Using the unnamed code with LDA, we search for the share of Cl replaced by I at which the formation energy of BaCl2 (Pnma) comes to −2.73 eV/atom within 0.03 eV/atom. The choice is restricted to the settings 0, 12.5, 62.5, 87.5 and 100 %, since runs are possible at these values only.

We start at 100 %, which gives −2.20 eV/atom. With the first run already at an end of the range and its value too high, there was just one direction left to go. Moving that way to 62.5 % gave −2.43 eV/atom.

From a linear estimate based on the last two runs, the target lies at about 14 %. Running at 12.5 %, the nearest available setting, yields −2.74 eV/atom. This is close enough to the target of −2.73 eV/atom, within the tolerance, and the search ends after three runs.